The aim was to find, among 14 crystals of the WC type, a crystal whose mean nearest-neighbour distance equals 2.7942 Å to within 0.0200 Å. Each candidate was calculated in turn using PBEsol in VASP. The mean atomic mass of every candidate is known in advance and is given in the following table.

```
candidate	mean atomic mass (u)
InP	72.9
AlAg	67.4
ZrS	61.6
CoAg	83.4
FeNi	57.3
CrC	32.0
InAg	111.3
LiIr	99.6
HfS	105.3
CdAu	154.7
InSb	118.3
GaP	50.3
TaAl	104.0
AgPd	107.1
```

For crystals of the WC type, previous calculations indicate that those with a higher mean atomic mass mostly also have a larger mean nearest-neighbour distance, and the next candidate was chosen on this basis. CoAg was calculated first, with a mean nearest-neighbour distance of 2.6649 Å. Since the value was too low, LiIr was calculated next, its mean atomic mass of 99.6 u being higher. The result was 2.6376 Å. The calculation for LiIr moved the result in the wrong direction, showing that other factors besides the mean atomic mass play a part. The search went on. To raise the value, a candidate with a higher mean atomic mass was selected. InAg, with 111.3 u, gave 2.9249 Å. Joining the last two results by a straight line gives a mean atomic mass of approximately 106.0 u for the target. The candidate nearest to this, HfS (105.3 u), returned 2.5787 Å. With the result below the target, the search moved to AgPd, whose mean atomic mass is higher at 107.1 u, and obtained 2.7828 Å. As the value lies within the tolerance, this is the crystal sought, found after five runs.